This entry searches 8 crystals that contain sodium for a band gap of 1.175 eV, allowing a deviation of 0.100 eV. Each candidate is calculated separately with PBEsol+D3(BJ) in GPAW. Structural relaxation preceded these calculations and was carried out with HSE06.

Each candidate is listed below with its mean atomic mass, a quantity already known:

| candidate | mean atomic mass (u) |
|---|---|
| Na2LiSb (Heusler) | 43.7 |
| Na3SbSe4 (I-43m) | 63.3 |
| Na3PSe4 (I-43m) | 52.0 |
| Na3Sb (Fm-3m) | 47.7 |
| Na4InBH8Cl2O8 (P-4m2) | 17.7 |
| Na3AsSe4 (I-43m) | 57.5 |
| Na2BH4ClO4 (P4/nmm) | 13.4 |
| Na2InH4ClO4 (P4/nmm) | 22.0 |

Among crystals that contain sodium, a higher mean atomic mass has generally gone together with a smaller band gap in earlier results, and the search makes use of this.

The first calculation concerns Na2BH4ClO4, and the result is 4.601 eV. A higher mean atomic mass is called for, as the last value was too high. For Na3PSe4, with a mean atomic mass of 52.0 u, the calculation gives 1.187 eV. This value agrees with the target of 1.175 eV within the tolerance, so this crystal is the one sought.